### Screening of crystals that contain sulfur for a chosen effective electron mass

Among 9 crystals that contain sulfur, one with an effective electron mass of 0.244 mₑ is sought. The tolerance is 0.030 mₑ. Calculations use rev-vdW-DF2 in Quantum ESPRESSO 7.5 and cover one candidate per run. The minimum direct gap of each candidate is known from earlier calculations. The values are listed below.

| candidate | structure | minimum direct gap (eV) |
|---|---|---|
| ZrS2 | P6_3mc | 1.468 |
| As2S3 | P2_1/c | 1.857 |
| SiS2 | P2_1/c | 3.035 |
| Hg3Bi2S2Cl8 | C2/m | 2.892 |
| Bi6Te3Se4S2 | P-1 | 0.699 |
| BiSI | Pnma | 1.672 |
| Ge4TeSeS2 | Cm | 0.905 |
| Li2S | rutile | 2.692 |
| GaAsP2S6 | P2_1 | 0.945 |

The choice of candidates relies on earlier results for crystals that contain sulfur. There, the effective electron mass mostly rises with the minimum direct gap. Those with a larger minimum direct gap mostly have a larger effective electron mass. Run 1: ZrS2. Result: 0.657 mₑ. The last result is too high. A crystal with a smaller minimum direct gap is next. This is Bi6Te3Se4S2, with a minimum direct gap of 0.699 eV. It gives 0.129 mₑ. The target should lie near a minimum direct gap of 0.866 eV, by a straight line through the last two results. Ge4TeSeS2 has 0.905 eV, the nearest value left. The calculation gives 0.240 mₑ. The condition is fulfilled by this crystal. No further candidates are examined.